**Exercise: tuning the lattice parameter c of CaSiGe (R3m) through the share of Ge replaced by Sb**

We want the share of Ge replaced by Sb at which CaSiGe (R3m) has a lattice parameter c of 15.6677 Å. A deviation of up to 0.0100 Å is acceptable. The calculations use PBEsol in VASP. Runs are possible only at the settings 0, 6.25, 12.5 and 25 %.

A first calculation at 25 % yields 15.8923 Å. The first setting lies at the end of the range. Its value is too high. So the search continues on the one side that is left, with 12.5 %. This gives 15.7843 Å. We are closer, but still short of the target. We push on to 6.25 % and get 15.7295 Å. We keep going in the same direction, to 0 %. The value there is 15.6609 Å. The result agrees with the target 15.6677 Å within the tolerance. We stop after four runs.